**Ti4FeS8 (C2/m): finding the pressure that gives a chosen density**

The aim here is to find the pressure that gives Ti4FeS8 (C2/m) a density of 4.20 g/cm³, within 0.02 g/cm³. I ran the calculations with CHGNet 0.3.0 in the chgnet package. The settings are limited to 0, 2.5, 5 and 10 GPa, so any run has to use one of them.

The first run, at 0 GPa, gave 3.80 g/cm³. At this point the result was too low. It is known that pressure raises the density, and that told me which side to search on. The next setting was 2.5 GPa, with a result of 3.92 g/cm³.

The last two runs put the target at about 8.3 GPa on a straight line. At 10 GPa, the nearest available setting, I got 4.20 g/cm³. Since this lies within the tolerance, no further runs were needed. The search took three runs in total.

Here is the complete list of runs, in the sequence in which I made them:

| pressure (GPa) | density (g/cm³) |
|---|---|
| 0 | 3.80 |
| 2.5 | 3.92 |
| 10 | 4.20 |